At which pressure does the density of Ti5Nb2C3N4 (R3m) come to 6.114 g/cm³, within 0.020 g/cm³? Calculations with PBE, run in VASP, are used to answer this. No settings other than 0, 4, 8 and 16 GPa are available for runs.

The first run is made at 0 GPa. Result: 6.018 g/cm³. The value so far is too low. Since pressure raises the density, 8 GPa was run next. It gave 6.188 g/cm³. A straight line through the two latest results meets the target at about 4.5 GPa. The setting 4 GPa is taken as nearest and gives 6.105 g/cm³. The target of 6.114 g/cm³ is met within the tolerance. The search is complete after three runs.